Among 10 crystals of space group R3c, which has a volume per atom of 10.02 Å³? We accept a deviation of 0.50 Å³. The volume per atom comes from SevenNet-0+D3(BJ) calculations in SevenNet, one candidate at a time. The table gives the known mean atomic mass of each candidate.

\begin{tabular}{lr}
\hline
candidate & mean atomic mass (u) \\
\hline
NaNbO3 & 33 \\
NaTaS3 & 60 \\
MgTiO3 & 24 \\
MgSiO3 & 20 \\
AlInO3 & 38 \\
LiTaO3 & 47 \\
NaNbS3 & 42 \\
LiNbS3 & 39 \\
NaSbS3 & 48 \\
NaVS3 & 34 \\
\hline
\end{tabular}

Earlier results on crystals of space group R3c show mean atomic mass and volume per atom rising together in most cases. So a higher mean atomic mass points to a larger volume per atom.

1. Starting with LiTaO3, we obtain 10.59 Å³.
2. This lies above the target. We move to a lower mean atomic mass and pick NaNbS3 (42 u). It gives 21.63 Å³.
3. NaNbS3 breaks the rule, since its result moved away from the target. The mean atomic mass alone does not decide. We continue. Since the value is too high, the next candidate has a lower mean atomic mass. That is MgSiO3, with 20 u. Its result is 8.39 Å³.
4. With a straight line through the last two results, we expect the target near a mean atomic mass of 23 u. We take MgTiO3 (24 u) and get 10.29 Å³.

The target was 10.02 Å³, and this crystal meets it. We stop after four runs.